The question is at which strain along [001] under uniaxial stress the mean nearest-neighbour distance of BeCl2 (Ibam) reaches 2.027 Å, within 0.001 Å. I answered it with PET-OMAD-S+D3(BJ) calculations in UPET. Runs are limited to 0, +1.5, +3 and +4.5 %, and no other settings are available.

Starting at 0 %, the result is 2.016 Å. As the value is too low and stretching a crystal usually moves its atoms apart, the search shifts to +3 %. That run gave 2.027 Å. Good enough, as it's inside the tolerance, and the search ends there.